The target is a mean nearest-neighbour distance of 2.45 Å within 0.02 Å. Candidates are 16 crystals that contain palladium, calculated successively with MACE-MPA-0 in MACE. The mean atomic mass, already known, is listed for each candidate:

| candidate | mean atomic mass (u) |
|---|---|
| FeNiPdIr (Pmmm) | 103 |
| CoPdIr2Si8 (Cmmm) | 65 |
| InPd (P3m1) | 111 |
| BePd (CsCl type) | 58 |
| Al5CoPd3 (Imm2) | 57 |
| Pd3PtSe8 (R-3) | 96 |
| Au2PdSn (F-43m) | 155 |
| Co2NiPd (R-3m) | 71 |
| Fe5Co2Pd3 (P4/mmm) | 72 |
| MnGaPd2 (Heusler) | 84 |
| CsRbHgPdI6 (P4_2/mmc) | 129 |
| PdBi (R-3m) | 158 |
| CoNiPd2 (P3m1) | 83 |
| Co5Pd2 (C2/m) | 73 |
| Sc2InPd (F-43m) | 78 |
| Pd3PtSi4 (Amm2) | 78 |

The choice is guided by earlier results for crystals that contain palladium: those with a higher mean atomic mass mostly have a larger mean nearest-neighbour distance.

Co2NiPd is tried first, with a mean nearest-neighbour distance of 2.51 Å.

To lower the result, the next candidate has a lower mean atomic mass: BePd at 58 u, yielding 2.45 Å.

This is the crystal sought, found after two runs.